### Progress on adjusting biaxial strain in the (0001) plane to bring the density of Hf3Ti2Ga3 (P6_3/mcm) to a target value

For Hf3Ti2Ga3 (P6_3/mcm), the task is to tune the biaxial strain in the (0001) plane until the density is 10.005 g/cm³, within 0.020 g/cm³. Each setting is calculated with PET-OMAD-S in UPET. Only the settings -1.2, 0, +1.2 and +2.4 % are available for runs.

The search begins at +2.4 %, with a result of 9.595 g/cm³. Our current value was too low. Physics helps here: stretching a crystal usually lowers its density. That fixes the side of the next setting, 0 %, and the run there gave 9.853 g/cm³. A linear estimate from the two most recent runs gives about -1.4 %. The nearest available setting is -1.2 %, which yields 10.005 g/cm³. That result falls inside the tolerance, and the search ends after three runs.

All runs mentioned above appear in the table below, in the same order in which they were made.

```
strain (%)  density (g/cm³)
2.4                   9.595
0                     9.853
-1.2                 10.005
```